**Selection of a crystal with a given minimum direct gap from crystals of three elements**

A minimum direct gap of 1.285 eV, within 0.100 eV, is looked for among 11 crystals of three elements. Candidates are calculated singly with r2SCAN in VASP.

Already available for all candidates is the mean atomic mass, as listed below.

\begin{tabular}{lr}
\hline
candidate & mean atomic mass (u) \\
\hline
TiGeO4 (P6\_3mc) & 30.7 \\
ScAl3N4 (Pm-3m) & 22.7 \\
Na3TaO8 (I-42m) & 31.5 \\
GaIn2N3 (Immm) & 56.9 \\
RbMgSb (P4/nmm) & 77.2 \\
GaIn3Te4 (I-42m) & 115.6 \\
MgCdO2 (P4/mmm) & 42.2 \\
Cd4HgTe5 (I-4) & 128.8 \\
Sc3InN4 (Pmm2) & 38.2 \\
MgMoO4 (I4\_1/a) & 30.7 \\
InPS4 (I-4) & 45.7 \\
\hline
\end{tabular}

Earlier results for crystals of three elements show that those with a higher mean atomic mass mostly have a smaller minimum direct gap. This was used to guide the choice of candidates.

First, MgMoO4 is tried, giving 2.769 eV. Too high a value is found, so the search moves to a higher mean atomic mass. For RbMgSb, with 77.2 u, 1.531 eV is obtained. The value lies above the target, and a candidate with a higher mean atomic mass is taken: GaIn3Te4 (115.6 u), which gives 0.169 eV. Search outcome: no match. According to the guiding rule and the values computed so far, the wanted crystal should have a mean atomic mass in the range 77.2 u to 115.6 u. No candidate left untested falls within this range. The closest value, 1.531 eV, was given by RbMgSb.